**Matching a target effective electron mass within a set of crystals that contain aluminium**

Using HLE17 in VASP 6.6.1, we went through 16 crystals that contain aluminium one candidate at a time, looking for one with an effective electron mass of 0.290 mₑ, within 0.020 mₑ. Structural relaxation was carried out separately, with r2SCAN, ahead of these calculations. The minimum direct gap of each candidate is known from earlier calculations and is listed below.

| candidate | minimum direct gap (eV) |
|---|---|
| Al2GaBiAs2 (I-4m2) | 0.38 |
| Al4P3N (Amm2) | 0.48 |
| Al3In2As3P2 (R3m) | 1.18 |
| Al3Ga2As3P2 (R3m) | 1.68 |
| AlGa2In2P5 (R3m) | 1.27 |
| Al2GaSbAs2 (I-4m2) | 1.14 |
| Al3B2As3P2 (R3m) | 0.90 |
| ScAlSb2O6 (R3m) | 4.11 |
| Al4AgAu3O8 (Imm2) | 1.31 |
| AlInAsP (P3m1) | 1.11 |
| Al2GaAs2P (I-4m2) | 1.96 |
| Al4AsP3 (Amm2) | 2.60 |
| Al2PN (Pmc2_1) | 1.43 |
| Al3Ga2As4P (Imm2) | 1.75 |
| Sc2AlIn2N5 (R-3m) | 2.12 |
| AlIn2As2P (Cm) | 0.91 |

Among crystals that contain aluminium, a larger minimum direct gap has mostly gone together with a larger effective electron mass in earlier results. This trend guides which candidate we try next.

For Al2GaSbAs2, the first candidate, we obtain 0.088 mₑ.

This is too low, so we turn to a crystal with a larger minimum direct gap: Sc2AlIn2N5, whose minimum direct gap is 2.12 eV. It gives 0.570 mₑ.

The last two results, joined by a straight line, suggest a minimum direct gap of about 1.55 eV. Among the remaining crystals, Al2PN with 1.43 eV is closest. Its result is 0.285 mₑ.

The result falls within the tolerance, so this is the crystal the search was after.